The goal is a minimum direct gap of 2.616 eV for InB7N8 (Cmm2), within 0.005 eV. We vary the pressure and calculate with rev-vdW-DF2 in VASP. Calculations are available only at 0, 2, 4 and 8 GPa.

The search begins at 8 GPa, with a result of 2.574 eV.
The search began at an end of the available settings. That result falls short of the target. The next candidate is 2 GPa, on the only side left. It yields 2.627 eV.
A linear estimate from the last two runs gives about 3.2 GPa. We run at 4 GPa, the closest setting, and obtain 2.604 eV.
Between the neighbouring settings 2 GPa and 4 GPa, the result passes through the target of 2.616 eV. Neither setting is within the tolerance. The nearest result is 2.627 eV at 2 GPa. By linear interpolation, the target would be reached at about 3.0 GPa.